Calculations with PBE in VASP determine the strain along [001] under uniaxial stress at which the mean nearest-neighbour distance of TaNO (P2_1/c) comes to 2.0447 Å, within 0.0004 Å. The accessible settings are limited to -3.6, -2.4, -1.2 and 0 %.

At 0 %, the first result is 2.0363 Å. With the first run at an extreme setting giving too low a value, the search can continue on one side only. It continues with -1.2 %, which gives 2.0381 Å. The change went the right way but not far enough. At -3.6 %, further on, the result is 2.0448 Å. This meets the target within the tolerance, and no further runs are needed. Between the runs, interpolation gives 2.0447 Å at about -3.56 %.